**Screening crystals of three elements for a given formation energy**

This section describes how I searched 11 crystals of three elements for a formation energy of -3.1542 eV/atom (within 0.1000 eV/atom), computing the formation energy for each candidate in turn with SevenNet-l3i5 in SevenNet 0.13.0.

The mean atomic mass of each candidate is already known and is listed in the following table.

| candidate | structure | mean atomic mass (u) |
|---|---|---|
| PbZrO3 | cubic perovskite | 69 |
| HfTi3O8 | Cmmm | 38 |
| PtIrSi2 | P2_1/m | 111 |
| Pb4Sb2O | I4/mmm | 155 |
| HfNbN2 | P-6m2 | 75 |
| CoRhIr2 | C2/m | 137 |
| Zn3In2O6 | R3m | 47 |
| YGaO3 | R3c | 41 |
| ScInO3 | R-3c | 42 |
| Hf5SiN8 | R-3m | 74 |
| MnFe6Co | P4/mmm | 56 |

In earlier results for crystals of three elements, the ones whose mean atomic mass is higher mostly have a formation energy that is higher. This trend, which I apply only within crystals of three elements, guided the choice.

1. The formation energy of MnFe6Co, the first candidate, is -0.0445 eV/atom.
2. Because this is too high, I picked HfTi3O8 next, with a lower mean atomic mass (38 u). The calculation yields -3.1317 eV/atom.

With this result, the crystal meets the target value -3.1542 eV/atom, and no further candidates were needed.